### Finding the biaxial strain in the (10-10) plane that gives AlCuO2 (P6_3/mmc) a target density

Calculations with rigid-ion Morse in LAMMPS are used to find out at which biaxial strain in the (10-10) plane the density of AlCuO2 (P6_3/mmc) equals 5.227 g/cm³, to within 0.009 g/cm³. Calculations are possible at -0.8, 0, +0.8 and +1.6 %. Settings in between these values are not covered.

A first run is made at 0 %. It gives 5.169 g/cm³. So far the value is too low. It is known that stretching a crystal usually lowers its density, and this points to -0.8 % as the next setting. The run there returns 5.230 g/cm³.

With this result inside the tolerance, the workflow stops, having used two runs in total. An interpolation between the runs puts the point of exactly 5.227 g/cm³ at about -0.761 %.